For ZnCdTe2 (R3m), runs with bond-order in LAMMPS 22 Jul 2025 search for the biaxial strain in the (0001) plane that brings the density to 5.982 g/cm³, within 0.009 g/cm³. At settings other than -2.25, -1.5, -0.75 and 0 %, no runs can be done.

With 0 % as the starting point, the value is 5.861 g/cm³. It is known that stretching a crystal usually lowers its density. With the current value too low, that points to −0.75 %, and the run there gives 5.919 g/cm³. From the last two results, a straight line suggests roughly −1.56 %. The nearest choice is −1.5 %, which gives 5.976 g/cm³. This falls within the tolerance, so the search for 5.982 g/cm³ ends with three runs.